**Finding the biaxial strain in the (100) plane at which NbW3C4 (Imm2) reaches the wanted density**

The task is to find the biaxial strain in the (100) plane giving NbW3C4 (Imm2) a density of 13.075 g/cm³, to within 0.050 g/cm³. Runs are done with PBE in VASP 6.6.1. Only the settings -3, -1.5, 0, +1.5 and +3 % are available for runs.

We start at 0 % and obtain 13.322 g/cm³. It is known that stretching a crystal usually lowers its density. With the value too high, the next setting is +3 %, and it gives 12.776 g/cm³. A straight line through the last two runs reaches the target at about +1.4 %. The nearest available setting, +1.5 %, gives 13.053 g/cm³. The target, 13.075 g/cm³, is met within tolerance. Search complete.